We search 11 germanium vacancies in crystals that contain carbon for one with a defect formation energy of 1.217 eV within 0.100 eV, calculating defect formation energy with MACE-MPA-0 in MACE for one candidate at a time.

For each candidate, the outward shift of the neighbours is available from earlier calculations and is given in the table below.

```
candidate  crystal structure                                       defect  mean outward shift of neighbours (Å)
Si3GeSnC3               P3m1                 Ge vacancy, cell of 31 atoms                                 -0.33
Ge11C                   P3m1  Ge vacancy (site 6 of 11), cell of 35 atoms                                  0.51
Si2Ge3C3                P3m1   Ge vacancy (site 2 of 3), cell of 31 atoms                                 -0.30
Si4GeC3                 Amm2                 Ge vacancy, cell of 31 atoms                                 -0.36
Si2GeC                   R3m                 Ge vacancy, cell of 27 atoms                                 -0.31
GeC7                   P-43m                 Ge vacancy, cell of 63 atoms                                 -0.10
Cr2GeC              P6_3/mmc                 Ge vacancy, cell of 31 atoms                                  0.01
GeSnC2                     –          Ge vacancy, sheet, cell of 31 atoms                                 -0.01
Si3Ge2C                 P3m1   Ge vacancy (site 1 of 2), cell of 23 atoms                                 -0.43
Ti4AlGeC2              P-6m2                 Ge vacancy, cell of 31 atoms                                  0.00
Ge7C                    P3m1   Ge vacancy (site 2 of 7), cell of 31 atoms                                 -0.31
```

Among germanium vacancies in crystals that contain carbon, previous calculations indicate that those with a larger outward shift of the neighbours mostly have a higher defect formation energy, which is used to select the next candidate. The search starts with the Ge vacancy in Si4GeC3: -0.344 eV. The last value lies below the target. Moving to a larger outward shift of the neighbours, the Ge vacancy in GeC7 (-0.10 Å) is calculated, and -0.010 eV is obtained. The result is too low. Next is a crystal with a larger outward shift of the neighbours: the Ge vacancy in Cr2GeC, with 0.01 Å. It gives 1.272 eV. With this result, the crystal matching the target of 1.217 eV is found.